## Finding the strain along [111] under uniaxial stress that gives Sc3TiN4 (Pm-3m) a chosen volume per atom

For Sc3TiN4 (Pm-3m), what strain along [111] under uniaxial stress gives a volume per atom of 10.837 Å³ within 0.010 Å³? Calculations with PBEsol, done in VASP 6.6.1, will tell us. Runs were not possible at arbitrary settings. We could use 0, +1, +2 and +3 % and no others.

To start, we try 0 %, which gives 10.630 Å³. The result so far is too low. Since stretching a crystal usually gives it more volume, the next setting should lie on the side that corrects this, so we ran +1 %, which gave 10.696 Å³. Assuming the result changes linearly through the last two runs, the target lies at about +3.1 %. Using the nearest possible setting, +3 %, we obtain 10.832 Å³. That is close enough to the target of 10.837 Å³, and no further runs were needed. In total the search took three runs.